The runs below seek the strain along [0001] under uniaxial stress at which Mg2Zn3CdO6 (R3) has a volume per atom of 13.13 Å³, within 0.01 Å³. All of them were carried out with PET-OMat-S in UPET 0.3.1. Runs can be carried out at -1.2, 0, +1.2 and +2.4 % and at no other settings.

The initial run is made at +1.2 % and gives 13.07 Å³. The result up to here was too low. Given that stretching a crystal usually gives it more volume, the appropriate next setting was +2.4 %, and it gave 13.13 Å³. This is within the tolerance of the target, so the search ended here after two runs.